Which pressure gives Ti7C3N4 (I4mm) a lattice parameter a of 2.9840 Å, within 0.0008 Å? Each run is a PBEsol calculation in VASP. Only the settings 0, 1.5, 3 and 4.5 GPa are open for runs.

First run at 0 GPa: 2.9987 Å. The last result is too high, and pressure usually shortens the lattice parameters. The next run therefore uses 3 GPa and gives 2.9884 Å. On a straight line through the last two runs, the target falls at about 4.3 GPa. The run at 4.5 GPa, closest to that, gives 2.9835 Å. That lies close enough to the target of 2.9840 Å, and the search stops here after three runs.